Which of 10 crystals that contain scandium has a minimum direct gap of 4.020 eV, within 0.100 eV? The candidates were calculated one at a time with rev-vdW-DF2 in VASP to answer this. For each candidate, the formation energy is already known from previous calculations and is shown below.

```json
[
  {"candidate": "Sc2B3N5 (Fmm2)", "formation energy (eV/atom)": -1.127},
  {"candidate": "ScB5N6 (Cm)", "formation energy (eV/atom)": -1.278},
  {"candidate": "ScAlB2N4 (P3m1)", "formation energy (eV/atom)": -0.708},
  {"candidate": "ScHO2 (P6_3/mmc)", "formation energy (eV/atom)": -2.716},
  {"candidate": "Sc2GeSb2Te7 (P-3m1)", "formation energy (eV/atom)": -0.562},
  {"candidate": "KScH2F2 (R3m)", "formation energy (eV/atom)": -1.986},
  {"candidate": "ScGeBi3Se7 (P3m1)", "formation energy (eV/atom)": -0.624},
  {"candidate": "ScN (P6_3/mmc)", "formation energy (eV/atom)": -1.993},
  {"candidate": "ScGe2BiTe5 (P3m1)", "formation energy (eV/atom)": -0.434},
  {"candidate": "ScSb3Te2Se4 (Cm)", "formation energy (eV/atom)": -0.582}
]
```

For crystals that contain scandium, previous results indicate that the minimum direct gap is mostly smaller when the formation energy is higher, and the search made use of this.

1. Starting with ScN, the calculation yields 1.125 eV.
2. Being too low, the result leads to ScHO2, a candidate with a lower formation energy of -2.716 eV/atom. Its calculation gives 4.090 eV.

This is the crystal that was sought, and the search ends here.